Looking for the strain along [1-100] under uniaxial stress that gives S (P3_221) the wanted band gap

At which strain along [1-100] under uniaxial stress does the band gap of S (P3_221) come to 1.596 eV, give or take 0.001 eV? We answer this with LDA runs in PySCF. All geometries had been relaxed with PBE+D3(BJ) before this step. The available settings are limited to -3, -1.5, 0, +1.5 and +3 %, and the answer must be sought among these.

We started at 0 % and got 1.584 eV.

That falls short, but one run isn't enough to pick a direction. At +3 % we get 1.596 eV.

Close enough to 1.596 eV, so we're done.